A search over pressure for a given lattice parameter c in Ti2CS (P6_3/mmc)

The aim here is a lattice parameter c of 11.073 Å for Ti2CS (P6_3/mmc), accurate to 0.006 Å, and the setting to vary is the pressure. All runs use LDA in SIESTA 5.4.2. The calculations are limited to a fixed set of settings, namely 0, 2, 4 and 8 GPa, and no values in between are available.

The first calculation is done at 0 GPa. It gives 11.086 Å. The value so far is too high. Since pressure usually shortens the lattice parameters, the next setting should lie on the side this indicates, and so we take 2 GPa, which gives 11.056 Å. Between the neighbouring settings 0 GPa and 2 GPa the result passes the target of 11.073 Å, yet neither run falls within the tolerance. The best we have is 0 GPa, which gives 11.086 Å. If we interpolate linearly, the target corresponds to about 0.9 GPa.